## Candidates for a given mean nearest-neighbour distance among crystals with the Heusler structure

The question addressed is which of 10 crystals with the Heusler structure has a mean nearest-neighbour distance of 2.6633 Å, within 0.0100 Å. The mean nearest-neighbour distance is calculated one candidate at a time with LDA in VASP 6.6.1. Each candidate is listed below with its mean atomic mass, which was known beforehand.

| candidate | mean atomic mass (u) |
|---|---|
| AlFeCo2 | 50.17 |
| LiGa2Rh | 62.32 |
| Ni2AuSn | 108.27 |
| TiNbMo2 | 83.17 |
| Ni2CuSn | 74.91 |
| CrCo2Si | 49.49 |
| LiAlAu2 | 106.97 |
| Al2CoIr | 76.28 |
| ZrTiNi2 | 64.12 |
| TiNi2Pt | 90.08 |

The selection is guided by a trend seen in earlier results for crystals with the Heusler structure: where the mean atomic mass is higher, the mean nearest-neighbour distance is mostly larger as well.

A first calculation was made for Ni2CuSn, giving 2.5299 Å. To bring the result up, a candidate with a higher mean atomic mass is needed. The next calculation is for LiAlAu2, with a mean atomic mass of 106.97 u, and gives 2.6658 Å. The result matches the target, 2.6633 Å, and this crystal is accepted. The search is completed after two runs.